The exercise asked at which strain along [0001] under uniaxial stress the density of MgAlInO4 (R3m) reached 4.751 g/cm³, within 0.004 g/cm³. Calculations with SevenNet-l3i5 in SevenNet were used to answer it. Only -2.4, -1.2, 0, +1.2 and +2.4 % were open to calculation, so the answer had to be chosen from among these values.

At +2.4 %, the first calculation gave 4.685 g/cm³. The result so far was too low. Since stretching a crystal usually lowers its density, the next run used 0 %, which gave 4.730 g/cm³. From the last two runs, a linear estimate put the target at about -1.1 %. The nearest setting we could use was -1.2 %. It gave 4.752 g/cm³. The result was close enough to 4.751 g/cm³, within the tolerance, and the search stopped here.

The table below lists every run described above, in the order in which it was carried out.

| strain (%) | density (g/cm³) |
|---|---|
| 2.4 | 4.685 |
| 0 | 4.730 |
| -1.2 | 4.752 |